Minimum direct gap of Ga3In2As3P2 (Imm2) as a function of strain along [001] under uniaxial stress

Search over strain along [001] under uniaxial stress for Ga3In2As3P2 (Imm2). Target minimum direct gap: 0.325 eV ± 0.006 eV. Method PBEsol, program VASP. Runs are possible only at -4.5, -3, -1.5 and 0 %.

The starting run, at 0 %, yields 0.269 eV. Run one sat at the edge of the available settings and came out too low. With one side left to search, -1.5 % is next. Result: 0.326 eV. The target is met within tolerance after two runs. No further runs. An interpolation puts exactly 0.325 eV at roughly -1.47 %.